### Strain along [100] under uniaxial stress needed for a chosen uniaxial stress in SrCaRu2O6 (I-42m)

Target: a uniaxial stress of −2.141 GPa for SrCaRu2O6 (I-42m), within 0.400 GPa. I vary the strain along [100] under uniaxial stress and calculate with SevenNet-l3i5, using SevenNet 0.13.0. I have no settings other than -3, -1.5, +1.5 and +3 % to work with.

First run, at −3 %: −4.063 GPa.
I need to correct a value that is too low. Given that more stretching needs more tensile stress, the setting to try is +1.5 %. It yields 2.039 GPa.
A linear estimate gives about −1.6 %. I take −1.5 %, the nearest setting, and get −2.000 GPa.
That meets the target of −2.141 GPa, and I end the search.